At which biaxial strain in the (0001) plane does the density of SiC (R3m) come to 3.127 g/cm³, to within 0.009 g/cm³? This question is addressed through PET-MAD-S 1.6 calculations carried out in UPET 0.3.1. Only the settings -1.6, -0.8, 0, +0.8 and +1.6 % are open to calculation in the present work.

The initial run was made at 0 % and produced 3.216 g/cm³. It is established that stretching a crystal usually lowers its density. Given that the value so far is too high, the next setting to examine is +0.8 %, and its result is 3.170 g/cm³. On a straight-line estimate through the last two results, the target lies at about +1.55 %. The next run was therefore made at +1.6 %, the nearest possible setting, and gave 3.126 g/cm³. This lies within the tolerance of the target, and the search is concluded after three runs.

The following table records each of these runs in the sequence in which it was performed.

| strain (%) | density (g/cm³) |
|---|---|
| 0 | 3.216 |
| 0.8 | 3.170 |
| 1.6 | 3.126 |